Out of 8 point defects in crystals that contain tantalum, which one has a defect formation energy of 2.9 eV (within 0.2 eV)? To find out, we calculated the defect formation energy for the candidates one after the other, using rev-vdW-DF2 in Quantum ESPRESSO 7.5. From earlier calculations we already know the outward shift of the neighbours for every candidate. These values are shown here:

| candidate | crystal structure | defect | mean outward shift of neighbours (Å) |
|---|---|---|---|
| TaNbSeS3 | P3m1 | Se vacancy, cell of 23 atoms | 0.15 |
| TaMoSe4 | P-6m2 | Mo vacancy, cell of 23 atoms | 0.00 |
| TaWS4 | P-6m2 | S vacancy (next to 3 Ta), cell of 23 atoms | 0.15 |
| TaWTeS3 | P3m1 | W vacancy, cell of 23 atoms | -0.01 |
| TaMoS4 | P-6m2 | Ta-on-Mo antisite, cell of 24 atoms | 0.02 |
| TaWMo2S8 | P3m1 | Ta-on-Mo antisite (site 1 of 2), cell of 36 atoms | 0.03 |
| Ta2PdS6 | C2/m | Pd-on-S antisite (site 2 of 3), cell of 27 atoms | 0.02 |
| TaWSe4 | P-6m2 | W-on-Se antisite (next to 3 W), cell of 24 atoms | -0.19 |

Our choice was guided by earlier results for point defects in crystals that contain tantalum, where those with a larger outward shift of the neighbours mostly have a lower defect formation energy.

1. For the Pd-on-S antisite in Ta2PdS6, our first candidate, we get a defect formation energy of 2.1 eV.
2. Since this is too low, the next candidate should have a smaller outward shift of the neighbours. We chose the W vacancy in TaWTeS3 (-0.01 Å) and got 3.0 eV.

This crystal fits the target of 2.9 eV, and the search ends after two runs.